### Tuning the volume per atom of Ti4CN3 (R-3m) by biaxial strain in the (0001) plane

At which biaxial strain in the (0001) plane does the volume per atom of Ti4CN3 (R-3m) reach 9.10 Å³, within 0.03 Å³? This is answered here by calculations with PBE in Quantum ESPRESSO 7.5. For reference, the available settings are -4.5, -3, -1.5 and 0 %, and no others.

The first run, at 0 %, gives 9.72 Å³. The value so far is too high. Since stretching a crystal usually gives it more volume, the next run moves to -3 %, which gives 9.32 Å³. From the last two runs, a linear estimate gives roughly -4.7 %. The next run is at -4.5 %, the nearest available setting, with a result of 9.12 Å³. With this, the target of 9.10 Å³ is reached within the tolerance, and no further runs are needed.